# Adjusting the pressure to reach a set lattice parameter c in Si (R-3)

The aim was to find the pressure for which Si (R-3) has a lattice parameter c of 5.4319 Å, to a tolerance of 0.0070 Å. Calculations were carried out with SCC-DFTB in DFTB+ 25.1. Runs are available at 0, 2.5, 5 and 7.5 GPa and at no other settings.

The first run was performed at 0 GPa and gave 5.5264 Å. The current result was too high, and given that pressure usually shortens the lattice parameters, the appropriate next setting was 5 GPa. This run returned 5.4297 Å.

With this value inside the tolerance, the search was concluded. Interpolating the results, a value of exactly 5.4319 Å would be expected at approximately 4.89 GPa.